**Worked example: tuning the band gap of Ca2C (antifluorite) through the volume per atom**

Using VASP and PBE, we search for the volume per atom at which Ca2C (antifluorite) reaches a band gap of 0.18 eV within 0.01 eV. Calculations are available only at the following settings: 19.393, 20.054, 20.415, 20.675, 21.295 and 21.915 Å³.

To start, we try 21.295 Å³, which gives 0.25 eV. One run cannot show whether to increase or decrease the setting, and the value is too high. At 20.675 Å³ we obtain 0.22 eV.

The linear estimate from the last two runs is about 19.85 Å³. Taking the nearest setting, 20.054 Å³, we find 0.18 eV. Since this result is within the tolerance of the target, no further run is needed.

Each run described so far appears in the following table, in order of execution.

```
volume per atom (Å³)  band gap (eV)
21.295                         0.25
20.675                         0.22
20.054                         0.18
```